The question here is which of 11 crystals that contain cadmium has a formation energy of −1.0975 eV/atom to within 0.0600 eV/atom. We calculate the formation energy candidate by candidate with PBE, using VASP. Earlier calculations give the mean nearest-neighbour distance for every candidate, as summarised in the following table.

| candidate | structure | mean nearest-neighbour distance (Å) |
|---|---|---|
| Sc2CdO4 | I-4 | 2.0287 |
| ZnCdO2 | R-3m | 2.2415 |
| Cd5Hg3Se4S4 | R3m | 2.6190 |
| Mn2CdFe4Ge | R-3m | 2.4606 |
| HgCdTe2 | P-4m2 | 2.8725 |
| Mg3CdTe2Se2 | Cmm2 | 2.6785 |
| ZnGa2Cd2GeO8 | Cm | 1.9816 |
| MgCd2Ag | Heusler | 2.9708 |
| CdNiS2 | R3m | 2.3192 |
| Cd3HgSe4 | Pm | 2.6880 |
| Cd3BiSb | Cmme | 2.9718 |

We are guided by earlier results for crystals that contain cadmium, in which a larger mean nearest-neighbour distance mostly came with a higher formation energy.

The first candidate is ZnGa2Cd2GeO8, with a formation energy of −1.4480 eV/atom.

The result falls short of the target, which points to a larger mean nearest-neighbour distance. We therefore take Sc2CdO4 (2.0287 Å) and obtain −2.6098 eV/atom.

The result for Sc2CdO4 moved away from the target, against the rule of thumb, so the mean nearest-neighbour distance is not all that matters here. We continue the search. To bring the result up, we pick a crystal with a larger mean nearest-neighbour distance, namely Cd3HgSe4 (2.6880 Å), and obtain −0.5119 eV/atom.

Drawing a straight line through the last two points, we expect the target at a mean nearest-neighbour distance of roughly 2.5040 Å. Mn2CdFe4Ge, at 2.4606 Å, is the nearest of those remaining and gives 0.2212 eV/atom.

Contrary to the rule of thumb, Mn2CdFe4Ge takes us further from the target. The mean nearest-neighbour distance evidently does not decide everything, and the search goes on. Since the value is too high, the next candidate should have a smaller mean nearest-neighbour distance. We chose ZnCdO2, with 2.2415 Å, and found −1.1176 eV/atom.

This meets the target of −1.0975 eV/atom within the tolerance, so the search ends with this crystal.